# Finding a crystal with a target density among crystals of space group Pmm2 that contain ruthenium

This search runs through 10 crystals of space group Pmm2 that contain ruthenium, one r2SCAN calculation in VASP at a time, until a density of 8.7 g/cm³, within 0.3 g/cm³, turns up. Below, each candidate appears with its known mean atomic mass.

| candidate | mean atomic mass (u) |
|---|---|
| IrRu3 | 123.9 |
| RuPbBi2O6 | 82.2 |
| PtRu11 | 108.9 |
| TiTaCo5Ru | 78.1 |
| Co6PdRu | 70.1 |
| Al8CuRuMo2 | 47.7 |
| CoRu3 | 90.5 |
| RhRu3 | 101.5 |
| PtIrRuW | 168.1 |
| CuRu3 | 91.7 |

Earlier results for crystals of space group Pmm2 that contain ruthenium show that those with a higher mean atomic mass mostly have a higher density as well. This trend guides the choice of candidates. The search starts with CuRu3. Its density is 11.6 g/cm³. That is too high, so we pick a crystal with a lower mean atomic mass: Co6PdRu, with 70.1 u. It gives 9.9 g/cm³. A linear estimate places the target at a mean atomic mass of about 54.9 u. The candidate nearest to that is Al8CuRuMo2, at 47.7 u, and it gives 4.5 g/cm³. For a crystal that meets the target of 8.7 g/cm³, the results and the search rule call for a mean atomic mass from 47.7 u to 70.1 u. That is where the search stops, because no untried candidate falls in the range. The closest value so far, 9.9 g/cm³, belongs to Co6PdRu.